Task: find the biaxial strain in the (0001) plane at which TiMoTe4 (P-3m1) has a density of 7.076 g/cm³, give or take 0.010 g/cm³. Each run uses rev-vdW-DF2 in VASP 6.6.1. Calculations can be run at -3, -2, -1 and 0 %, and at no other setting.

The first run is at -1 %. It gives 7.006 g/cm³.

The current value is too low. It is known that stretching a crystal usually lowers its density. This points towards -2 %, which gives 7.082 g/cm³.

This is within the tolerance, so the search ends.

To hit 7.076 g/cm³ exactly, one would need about -1.92 %, by interpolation between the runs.